Which of 8 crystals of space group P2_1/c has a mean nearest-neighbour distance of 2.0089 Å, within 0.0100 Å? To find out, I calculated the mean nearest-neighbour distance with SevenNet-0 in SevenNet 0.13.0 for one candidate after another.

The table below gives the known mean atomic mass of every candidate.

| candidate | mean atomic mass (u) |
|---|---|
| IrAs2 | 114.0 |
| NbRuO4 | 43.0 |
| Mg3As2O8 | 27.0 |
| BiAsO4 | 58.0 |
| CaMgO4 | 21.4 |
| TiSe2O6 | 33.5 |
| BiSbO4 | 65.8 |
| BiPO4 | 50.7 |

In my earlier results for crystals of space group P2_1/c, those with a higher mean atomic mass mostly also have a larger mean nearest-neighbour distance. I used this to guide the choice, but only within crystals of space group P2_1/c. The search began with Mg3As2O8, which gave a mean nearest-neighbour distance of 1.7863 Å. That is too low, so I moved to a crystal with a higher mean atomic mass: BiPO4, at 50.7 u. It gave 1.6937 Å. Against the rule of thumb, BiPO4 took the value further from the target. The mean atomic mass evidently does not decide everything, but I continued the search. To bring the value up, I turned to a crystal with a higher mean atomic mass. That was BiSbO4, at 65.8 u, which gave 2.0131 Å. The value is close enough to 2.0089 Å, so this crystal is the one I wanted, found after three runs.